## Finding a crystal with a chosen minimum direct gap among crystals that contain phosphorus

Using Elk with PBE, I determine which of 11 crystals that contain phosphorus has a minimum direct gap of 1.6 eV, to within 0.1 eV, by calculating one candidate after another. All structures used here had first been relaxed with PBEsol.

Known beforehand is the mean atomic mass of each candidate, as listed here:

```json
[
  {"candidate": "GaAlP2", "structure": "R3m", "mean atomic mass (u)": 39.7},
  {"candidate": "AlIn3As3P", "structure": "P3m1", "mean atomic mass (u)": 78.4},
  {"candidate": "Al3AsP2", "structure": "I-4m2", "mean atomic mass (u)": 36.3},
  {"candidate": "Al3AsP2", "structure": "P3m1", "mean atomic mass (u)": 36.3},
  {"candidate": "AlInSbP", "structure": "P-4m2", "mean atomic mass (u)": 73.6},
  {"candidate": "Ga2SbP", "structure": "P-4m2", "mean atomic mass (u)": 73.0},
  {"candidate": "AlInP2", "structure": "Cm", "mean atomic mass (u)": 50.9},
  {"candidate": "Al3As2P", "structure": "P3m1", "mean atomic mass (u)": 43.6},
  {"candidate": "BaLiP", "structure": "P-62m", "mean atomic mass (u)": 58.4},
  {"candidate": "Ga4Sb2AsP", "structure": "Cm", "mean atomic mass (u)": 78.5},
  {"candidate": "AlGaSbP", "structure": "Pmm2", "mean atomic mass (u)": 62.4}
]
```

Among crystals that contain phosphorus, a higher mean atomic mass has mostly gone with a smaller minimum direct gap in earlier results. I let this guide my choice.

1. Run 1: Ga2SbP, with a minimum direct gap of 0.2 eV.
2. Since the result falls short of the target, I choose Al3As2P, with a lower mean atomic mass of 43.6 u. It yields 2.2 eV.
3. From a straight line through the previous two points, I expect the target at a mean atomic mass of roughly 52.4 u. I calculate AlInP2 (50.9 u), the nearest one left, and obtain 1.6 eV.

AlInP2 meets the target of 1.6 eV with 1.6 eV. The search took three runs.